Finding the biaxial strain in the (100) plane that gives NbMo (Cmmm) a chosen volume per atom

We want to know at which biaxial strain in the (100) plane the volume per atom of NbMo (Cmmm) reaches 16.60 Å³, within 0.05 Å³. We answer this with PBEsol calculations in VASP. Runs are available at -1.5, 0, +1.5 and +3 % and at no other settings.

At 0 %, the starting point, the calculation yields 16.28 Å³.

The value obtained so far is too low. Since stretching a crystal usually gives it more volume, the next run uses +3 %, which gives 16.89 Å³.

Fitting a straight line through the last two runs, we expect the target near +1.6 %. The closest setting available is +1.5 %, and there the result is 16.58 Å³.

That is within the tolerance, and the search stops here, after three runs in total.